This search asks which of 12 crystals that contain tin reaches a maximum zone-centre phonon frequency without LO shift of 646 cm⁻¹, with a tolerance of 20 cm⁻¹. The calculations use SevenNet-l3i5+D3(BJ) in SevenNet 0.13.0 and treat the candidates one by one. The mean nearest-neighbour distance of each candidate is already known from earlier calculations, and the table below lists it.

```
candidate   structure  mean nearest-neighbour distance (Å)
Ca2SnPbF8        P4mm                               2.2649
BaTi2SnO6        Amm2                               1.9988
Si4SnC5           R3m                               1.9037
BaTi2SnO6        Imm2                               1.9945
MgSn3O4          Pmm2                               2.1170
NaSn2BiO6      P4/mmm                               2.1763
Si2GeSnO8          Pm                               1.8394
ZnSn3O4          I4mm                               2.1071
Zn2GeSnO6          R3                               1.9550
ZnAg2SnS4       I-42m                               2.4001
Li2SnN2         P-3m1                               2.1036
GeSnBi4Te8         Cm                               3.0322
```

Earlier work on crystals that contain tin shows a trend that helps here, since a larger mean nearest-neighbour distance tends to come with a lower maximum zone-centre phonon frequency without LO shift. Following this trend, we can pick the next candidate more sensibly. A first calculation for MgSn3O4 gives 554 cm⁻¹. The result is too low. Following our rule, we turn to BaTi2SnO6 (Imm2), which has a smaller mean nearest-neighbour distance of 1.9945 Å, and obtain 763 cm⁻¹. Estimate by straight line: mean nearest-neighbour distance ≈ 2.0631 Å. Next Li2SnN2 (2.1036 Å): 557 cm⁻¹. That falls short of the target, so we move to a smaller mean nearest-neighbour distance and calculate BaTi2SnO6 (Amm2) (1.9988 Å). The result is 641 cm⁻¹. This crystal therefore meets the target of 646 cm⁻¹ within the tolerance, and the search stops after four runs.